Share of Ge replaced by Si as a means to set the formation energy of NiPd2PtGe4 (Pm)

PBE calculations with SIESTA 5.4.2 locate the share of Ge replaced by Si giving NiPd2PtGe4 (Pm) a formation energy of -0.5303 eV/atom (tolerance 0.0080 eV/atom). Calculations are available only at 0, 25, 50, 75 and 100 %.

The run at 25 % returns -0.4039 eV/atom. Too high, but the trend is not yet known. A second run at 50 % yields -0.4376 eV/atom.

The direction is right, the step too small. At 75 %, further on, the result is -0.4869 eV/atom. A straight line through the last two runs reaches the target at about 97 %. The nearest available setting, 100 %, gives -0.5260 eV/atom. This meets the target: 100 % gives -0.5260 eV/atom, after four runs in total.